## Adjustment of thickness of a film with (100) faces to set the density of states near the Fermi level of PdPtSi2 (Pmn2_1)

The thickness of a film with (100) faces at which PdPtSi2 (Pmn2_1) has a density of states near the Fermi level of 0.380 states/eV per atom (tolerance 0.001 states/eV per atom) is determined from a series of PBEsol calculations with Quantum ESPRESSO. Calculations are available only at 3.5, 5.3, 7.1 and 8.8 Å.

The search begins at 5.3 Å with a result of 0.414 states/eV per atom. Too high, and with a single point the direction is undetermined. A second run at 7.1 Å yields 0.380 states/eV per atom. The deviation from the target 0.380 states/eV per atom is within the tolerance, so the search stops here.